# Band gap of ZrO2 (P4_2/nmc) as a function of share of Zr replaced by Sn

The aim is to find the share of Zr replaced by Sn at which the band gap of ZrO2 (P4_2/nmc) reaches 6.1 eV, within 0.1 eV. This is determined by calculations with HSE12 in VASP. Before these calculations, the structures had been relaxed with HSE06. Results may be obtained at 0, 25, 50, 75 and 100 %, but not at intermediate or other settings.

Starting at 100 %, the calculation gives 3.2 eV. The value from the first run was too low, and that run already used an extreme setting. So the search can only go one way. 75 % comes next and gives 4.1 eV. A straight line through the last two runs reaches the target at about 19 %. The nearest available setting, 25 %, gives 6.1 eV. This result lies within the tolerance, and the search ended.

A complete list of the runs, in the order in which they were made, is given in the table below.

```
share replaced (%),band gap (eV)
100,3.2
75,4.1
25,6.1
```